Goal: a mean nearest-neighbour distance of 2.377 Å, within 0.020 Å, among 10 crystals of space group P3m1 that contain sulfur. One candidate per run, calculated with PET-MAD-S 1.6 in UPET 0.3.1. Candidates and their known mean atomic mass:

| candidate | mean atomic mass (u) |
|---|---|
| CdPb2SeS2 | 111.7 |
| Zn2CdHgS4 | 71.5 |
| Hg4SeS3 | 122.2 |
| Zn4TeSe2S | 72.4 |
| Mg2HgTe2S | 89.4 |
| Mg2PbSeS2 | 66.5 |
| Zn2Cd2SeS3 | 66.3 |
| Ga2CS | 45.9 |
| SnPbSeS | 109.2 |
| In2CS | 68.4 |

In earlier results on crystals of space group P3m1 that contain sulfur, mean atomic masses and mean nearest-neighbour distances mostly rise together, a higher mean atomic mass going with a larger mean nearest-neighbour distance. The search relies on this.

First, SnPbSeS is calculated. Its mean nearest-neighbour distance is 2.843 Å. Next, with a lower mean atomic mass: Zn2Cd2SeS3 (66.3 u), giving 2.401 Å. To lower the result, Ga2CS is tried, with a lower mean atomic mass of 45.9 u. It gives 2.066 Å. After three runs, the search stops with no crystal found. The results and the guiding rule place the required mean atomic mass between 45.9 u and 66.3 u. None of the remaining candidates lies there, and the nearest value obtained is 2.401 Å, for Zn2Cd2SeS3.